### Lattice parameter c of TiSi (Cmmm) as a function of share of Si replaced by Ge

For TiSi (Cmmm), the share of Si replaced by Ge is varied until the calculated lattice parameter c equals 3.8085 Å within 0.0008 Å. All runs use PET-OMat-S in UPET 0.3.1. Only the following settings can be evaluated: 0, 6.25, 12.5 and 25 %.

The search begins at 0 %, which gives 3.8142 Å. The first run used the setting at one end of the available range, and its result was too high. Only settings on one side therefore remain, and the next run uses 12.5 %. It gives 3.8056 Å. A linear estimate from the last two runs places the target near 8.3 %. The run is therefore made at 6.25 %, the closest available setting, and gives 3.8083 Å. This satisfies the tolerance, and the search is concluded.